We look for the share of Ga replaced by Al that brings the band gap of Ga5InN6 (Pm) to 0.8 eV, allowing a tolerance of 0.1 eV. The calculations use PBE in CP2K. Calculations are available only at 0, 40, 60, 80 and 100 %, so the answer has to be one of these settings.

Starting at 100 %, we find 2.3 eV.

Starting from the end of the range gave a value that was too high. That leaves settings on one side only. With 60 % the result is 1.9 eV.

We are closer but not there yet. Going further, to 40 %, yields 1.5 eV.

Fitting a straight line to the last two runs puts the target at about 5 %. We take 0 %, as close as we can get, and find 0.9 eV.

We have thus reached 0.8 eV within the tolerance, and the search finishes here.